The pressure at which PtSn2Se2S4 (P3m1) attains a volume per atom of 20.6 Å³, within 0.1 Å³, is sought through calculations with PBE+D3(BJ) in GPAW 26.7.0. Results are available solely for 0, 1, 2, 3 and 4 GPa.

At 0 GPa the result is 21.7 Å³. The result is too high, and because pressure lowers the volume per atom, the correction points toward 1 GPa. The run there gives 21.0 Å³. A linear estimate places the target at about 1.6 GPa. The run at the nearest setting, 2 GPa, yields 20.6 Å³. This meets the target within the tolerance and concludes the search.

The following table lists all runs in chronological order.

| pressure (GPa) | volume per atom (Å³) |
|---|---|
| 0 | 21.7 |
| 1 | 21.0 |
| 2 | 20.6 |